Finding the biaxial strain in the (0001) plane at which Nb7Co6 (R-3m) reaches a target volume per atom

The volume per atom of Nb7Co6 (R-3m) is to be brought to 13.72 Å³, within 0.03 Å³. The required biaxial strain in the (0001) plane is found by runs with PBEsol, done in Quantum ESPRESSO. Runs are possible only at -2, -1, 0, +1 and +2 %.

At 0 %, a first value of 13.82 Å³ is obtained. The present value is too high. The side to search is set by a known relation: stretching a crystal usually gives it more volume. Accordingly -1 % is used. It yields 13.66 Å³. Between -1 % and 0 %, no further settings are available. The target of 13.72 Å³ falls between their results, but neither is within the tolerance. The closer value, 13.66 Å³, is given by -1 %. By a straight line between the two results, the target would be reached at about -0.6 %.